We look for the share of Se replaced by As that brings the maximum gap near the Fermi level of GaSe (sheet) to 1.79 eV within 0.04 eV, calculating with PBE in GPAW. Within this protocol, a run can be made at each of 0, 5.56, 12.5 and 25 %, and at no setting outside this list.

At 12.5 %, the starting point, the calculation gives 1.17 eV. A second run at 0 % is needed, as the value is too low and one point alone cannot show which way to go. It yields 1.82 eV. With this the target of 1.79 eV is met within the tolerance, and the search is complete. Interpolation between the calculated points suggests that 1.79 eV is met exactly at about 0.58 %.